# The change in volume per atom across point defects in crystals that contain selenium: a search for one value

We search 10 point defects in crystals that contain selenium for a change in volume per atom of -0.99 %, within 0.10 %, calculating one candidate at a time with rev-vdW-DF2 in VASP.

Earlier calculations give the distance to the site's neighbours of each candidate:

```
candidate   crystal structure                      defect  mean distance to neighbours (Å)
VWSe2S2                  P3m1   N-doped, cell of 24 atoms                            2.009
Mo4Te7Se                 P3m1  As-doped, cell of 36 atoms                            2.542
MoSnSe4                 P-6m2  As-doped, cell of 24 atoms                            2.603
GeSn2Se6                P-3m1  Sb-doped, cell of 36 atoms                            2.761
TaMo3Se8                P-6m2                    12.5% Bi                            2.989
Mo4TeSe3S4                 Pm                    12.5% Nb                            2.481
Ge2SeS                 P2_1/m                    12.5% Sb                            2.751
NbWTe2Se2               P-6m2                      25% Ta                            2.791
W2TeSe2S                 P3m1  Br-doped, cell of 24 atoms                            2.680
TiSe2               CdI2 type  Zr-doped, cell of 27 atoms                            2.656
```

Among point defects in crystals that contain selenium, a larger distance to the site's neighbours mostly goes with a larger change in volume per atom, according to earlier results. This guides our next pick.

We start with Ge2SeS with 12.5% Sb, whose change in volume per atom comes out at 0.76 %. We need a lower value, so we choose Mo4TeSe3S4 with 12.5% Nb, with a smaller distance to the site's neighbours of 2.481 Å. Its result is 0.20 %. Since the value lies above the target, we move to a smaller distance to the site's neighbours and take N-doped VWSe2S2, at 2.009 Å. It yields -0.94 %. With this crystal the search is complete after three runs, since it is the one we are looking for.